### Finding a crystal with a chosen shear modulus among crystals of space group C222_1

Which of these 10 crystals of space group C222_1 has a shear modulus of 39.74 GPa, to within 2.00 GPa? To find out, we calculate the shear modulus for one candidate at a time, using PET-OMAD-S in UPET 0.3.1.

For each candidate, the formation energy is already known from earlier calculations. The table that follows lists them.

| candidate | formation energy (eV/atom) |
|---|---|
| MgZnCdS3 | -0.950 |
| AlGa2In2N5 | -0.498 |
| Zn5TeSeS3 | -0.682 |
| AlGa2AsPN | -0.463 |
| Ga2CuPSeS | -0.489 |
| Si4GeC | 0.085 |
| Si3GeC2 | 0.131 |
| In3SbP2 | -0.133 |
| AlGa2In2Sb5 | -0.091 |
| TiTaSiC3 | -0.022 |

Earlier results for crystals of space group C222_1 show that those with a higher formation energy mostly have a higher shear modulus as well. We can use this to guide our choice among the candidates.

We begin the search with AlGa2In2N5. The result is 74.53 GPa.

To bring the value down, a crystal with a lower formation energy is needed. MgZnCdS3, with a formation energy of -0.950 eV/atom, gives 20.61 GPa.

A linear estimate from the last two results suggests a formation energy of about -0.790 eV/atom. Among the crystals still left, Zn5TeSeS3 is nearest, at -0.682 eV/atom. Its result is 29.98 GPa.

Here the search stops without a result. If we follow the rule that guided it and look at the values gathered so far, the formation energy we are after should be between -0.682 eV/atom and -0.498 eV/atom. No untried candidate sits inside those bounds. Of all the crystals we computed in three runs, Zn5TeSeS3 came closest, with a value of 29.98 GPa.